The task is to find, among 10 crystals that contain chlorine, a crystal whose maximum zone-centre phonon frequency without LO shift is 148 cm⁻¹, allowing a deviation of 10 cm⁻¹. We calculate the candidates one after another with MACE-MPA-0 in MACE 0.3.16. The table below lists the mean nearest-neighbour distance of each candidate, as known from earlier calculations.

| candidate | structure | mean nearest-neighbour distance (Å) |
|---|---|---|
| LiGaPtCl6 | P-31c | 2.46 |
| Y2PCl3 | P4/mmm | 2.71 |
| LiInTl2Cl6 | P-3m1 | 2.70 |
| KMnCuCl6 | P312 | 2.45 |
| LiAgBrCl | P4/mmm | 2.81 |
| HfPtP2Cl2 | P2/m | 2.40 |
| CaClF | P4/nmm | 2.57 |
| LiNbNCl | P-6m2 | 2.31 |
| CsRbAgAuCl6 | F-43m | 2.79 |
| CsAlBr2Cl2 | R3m | 2.70 |

Within crystals that contain chlorine, earlier results show that the maximum zone-centre phonon frequency without LO shift is mostly lower when the mean nearest-neighbour distance is larger. This observation guides the choice that follows.

1. For the first run we choose CaClF, and obtain 329 cm⁻¹.
2. We are above the target, so we look for a larger mean nearest-neighbour distance. The choice falls on LiAgBrCl, with 2.81 Å, which gives 142 cm⁻¹.

Its value matches the target of 148 cm⁻¹ within the tolerance, so this crystal is the one we sought.